The aim is to find, among 10 crystals of space group Pmm2, one whose Debye temperature comes to 353.49 K, within 4.00 K. I ran EAM in LAMMPS for one candidate at a time. For all candidates the mean atomic mass was known beforehand, as listed here.

```
candidate	mean atomic mass (u)
Fe8Co4NiPd3	66.3
Fe3Co4Ni5	58.1
NiCu5AgPt	84.9
Co4Ni5Cu3	60.0
Co4Ni2Cu5Pt	72.2
Fe2Co2Ni3Pt	75.1
Co2Ni2CuPd3	77.3
Fe2Co2Ni3Pd	64.0
CoNi2Cu	60.0
Fe2Ni5Pt	75.0
```

The choice of candidates follows earlier results for crystals of space group Pmm2: there, those whose mean atomic mass is higher mostly have a Debye temperature that is lower. The first candidate was Co4Ni5Cu3. Its Debye temperature came out as 427.34 K. That is too high, so I moved to a crystal with a higher mean atomic mass: Co4Ni2Cu5Pt, at 72.2 u. It gave 355.22 K. Since this result is within the tolerance, I stopped here. This is the crystal the search was for.